A wanted elastic constant C12 among crystals of space group I-4m2

Which of 12 crystals of space group I-4m2 has an elastic constant C12 of 23.0 GPa, within 2.0 GPa? We calculate the elastic constant C12 with PET-MAD-S 1.6 in UPET 0.3.1, one candidate at a time.

The volume per atom of each candidate is known from earlier calculations and appears below.

| candidate | volume per atom (Å³) |
|---|---|
| In2CuPS2 | 22.638 |
| Mg5TeS4 | 24.598 |
| Ga2InB2As5 | 19.766 |
| AlIn2Sb3 | 33.037 |
| Al3AsP2 | 21.299 |
| Zn5TeSe2S2 | 22.479 |
| Mg3Hg2Se5 | 27.717 |
| TiSi4C5 | 10.880 |
| AlIn2Sb2P | 29.865 |
| AlB2N3 | 7.267 |
| SrZnAu5 | 19.756 |
| MgZn4O5 | 11.800 |

Earlier results for crystals of space group I-4m2 show a trend: as the volume per atom grows, the elastic constant C12 mostly falls. This trend steers the choice of the next candidate.

The first calculation treats Al3AsP2 and yields 26.0 GPa. The value is too high. Next comes Zn5TeSe2S2, with a larger volume per atom of 22.479 Å³, and it gives 28.6 GPa. Contrary to the guide, the result for Zn5TeSe2S2 drifts from the target. The volume per atom is only part of the picture. Since the value is too high, we choose In2CuPS2, whose volume per atom is larger at 22.638 Å³. Its result is 34.1 GPa. The result for In2CuPS2 breaks the expected trend and moves away from the target, so more than the volume per atom counts. Since the value is too high, we choose Mg3Hg2Se5, whose volume per atom is larger at 27.717 Å³. Its result is 27.8 GPa. The last two results, joined by a straight line, call for a volume per atom near 31.587 Å³. Among the candidates left, AlIn2Sb3 at 33.037 Å³ comes nearest and gives 20.6 GPa. From a straight line through the last two points, the target falls at a volume per atom of about 31.264 Å³. We take AlIn2Sb2P (29.865 Å³), the nearest one left, and get 24.3 GPa. The value falls within the tolerance, which makes this the crystal the search looks for.